The question was which of 10 crystals that contain magnesium had a band gap of 2.895 eV, within 0.100 eV. It was answered by PBE calculations in the unnamed code, one candidate after another.

Earlier calculations had already given the formation energy for every candidate, as shown in the following table.

| candidate | structure | formation energy (eV/atom) |
|---|---|---|
| MgCo2O4 | spinel | -1.54 |
| Mg4Hg3O7 | R-3m | -1.51 |
| Mg6AlSn | P-6m2 | -0.05 |
| MgNiPd2O4 | C2/m | -1.09 |
| MgZn2O3 | P2_1/m | -1.74 |
| Li2MgAg | Pmma | -0.15 |
| RbMg2AsSe | I-4m2 | -0.74 |
| MgGeO3 | C2/m | -2.11 |
| Sr2MgWO6 | Fm-3m | -2.74 |
| MgSiN2 | P3m1 | -0.80 |

Candidates were chosen using a trend seen in earlier results for crystals that contain magnesium, where a higher formation energy mostly came with a smaller band gap. The first candidate was MgNiPd2O4, with a band gap of 0.000 eV. The value fell short of the target, so the search moved to a lower formation energy, taking Sr2MgWO6 (-2.74 eV/atom). It gave 2.879 eV. This crystal met the target of 2.895 eV and was therefore the one sought.